To find a crystal with a net spin moment per atom of 0.89 μB (within 0.04 μB) among 14 crystals that contain cobalt, I ran r2SCAN+rVV10 calculations in VASP, one candidate after another. I should mention that the crystal structures were relaxed beforehand with PBEsol, not with the method used here. From earlier calculations, the density of states near the Fermi level of each candidate is as follows:

| candidate | structure | DOS within 0.2 eV of the Fermi level (states/eV per atom) |
|---|---|---|
| FeCoB2 | Pmn2_1 | 0.43 |
| Co2Ni2Pt | R-3m | 1.03 |
| CoRu | P3m1 | 1.16 |
| FeCo2Ni4Pd | P-4m2 | 0.76 |
| Co3Pd3Si2Ge | P-6 | 0.44 |
| CrBe2Co | Heusler | 0.59 |
| FeCoNi5Pd | P4/mmm | 1.13 |
| CoNiSi2 | Pmm2 | 0.24 |
| CoNi2Pt | R-3m | 1.05 |
| Co3RuSi3Ge | R3 | 0.41 |
| CoCu2Ag | Pmm2 | 0.86 |
| MnFeCoNi | Pmm2 | 0.73 |
| CoNiPt | P3m1 | 0.98 |
| Co3Ni2IrRu2 | Pmmm | 0.88 |

Among crystals that contain cobalt, a higher density of states near the Fermi level usually goes with a larger net spin moment per atom, at least in earlier results. That steered which candidates I picked.

I started with FeCoB2, which came out at 0.30 μB. The value falls short, which calls for a higher density of states near the Fermi level. FeCo2Ni4Pd, with 0.76 states/eV per atom, gave 1.22 μB. Fitting a straight line to the last two results gives a density of states near the Fermi level of 0.64 states/eV per atom or so for the target. Among the rest, CrBe2Co is closest at 0.59 states/eV per atom, and its value came to 0.86 μB. So this is the crystal in question, and the search ended after three runs.